**Au (fcc): Fermi velocity against pressure**

For Au (fcc), the pressure is adjusted until the calculated Fermi velocity lies within 0.008 ×10⁵ m/s of 13.179 ×10⁵ m/s. All runs use PBE+SOC in FLEUR. The atomic positions and cell shapes come from an earlier relaxation with PBEsol. The set of permitted settings is restricted to 0, 1.5, 3, 4.5 and 6 GPa.

A first calculation at 0 GPa returns 13.014 ×10⁵ m/s. An extreme setting was used first and gave a value below the target. The search is thus confined to the settings on the opposite side, of which 1.5 GPa is taken next. It yields 13.056 ×10⁵ m/s. A straight line through the last two runs reaches the target at about 5.9 GPa. The nearest available setting is 6 GPa, which gives 13.181 ×10⁵ m/s. The tolerance is met, and no further runs are needed. The search took three runs.

Every run from the preceding description appears in the table below, in sequence.

| pressure (GPa) | mean Fermi velocity (×10⁵ m/s) |
|---|---|
| 0 | 13.014 |
| 1.5 | 13.056 |
| 6 | 13.181 |